The share of Sn replaced by Hf at which the density of Sn2SeS3 (P-3m1) reaches 5.13 g/cm³, within 0.08 g/cm³, is sought here by calculations with r2SCAN+D3(BJ) in the unnamed plane-wave code. The settings considered here are restricted to 0, 25, 50, 75 and 100 %.

The first run, at 0 %, yields 4.78 g/cm³. The first calculation used the setting at one end of the range and gave a value below the target. The search was accordingly restricted to the remaining side, where 25 % yielded 5.14 g/cm³. This lies within the tolerance, and the search was concluded after two runs. Interpolated between the calculated points, exactly 5.13 g/cm³ would be obtained at approximately 24.3 %.